The question was which of 10 point defects in crystals that contain aluminium has a substitution energy of 1.08 eV, within 0.10 eV. The substitution energy had to be calculated with PBEsol in VASP for one candidate at a time. From earlier calculations, the distance to the site's neighbours of every candidate is already known. The values are as follows.

| candidate | crystal structure | defect | mean distance to neighbours (Å) |
|---|---|---|---|
| Mg4AlSb | R-3m | Pb-doped, cell of 24 atoms | 3.16 |
| Al2InN3 | P3m1 | Ge-doped, cell of 36 atoms | 1.91 |
| AlGa2InS6 | R3 | Zn-doped, cell of 30 atoms | 2.54 |
| Y2AlGaO6 | R3 | Hf-doped, cell of 40 atoms | 2.17 |
| ZrAlWC | P-6m2 | Nb-doped, cell of 32 atoms | 2.18 |
| TiAl6W | C2/m | Zr-doped, cell of 48 atoms | 2.82 |
| AlGaB2N4 | Cm | Mg-doped, cell of 32 atoms | 1.94 |
| Al4CuIr | I422 | Ga-doped, cell of 24 atoms | 2.96 |
| Li3AlGa2O6 | C2/m | Zn-doped, cell of 48 atoms | 2.15 |
| TiTaAl2 | Pmmm | Nb-doped, cell of 32 atoms | 2.84 |

For point defects in crystals that contain aluminium, earlier results indicate that the substitution energy is mostly lower where the distance to the site's neighbours is larger. The choice of candidates followed this.

The first candidate was Zr-doped TiAl6W, for which the substitution energy came out as -0.07 eV. Since this falls short of the target, I turned to a crystal with a smaller distance to the site's neighbours, namely Zn-doped AlGa2InS6 (2.54 Å), and obtained 1.08 eV. The search can stop here, as this crystal matches the target value, 1.08 eV.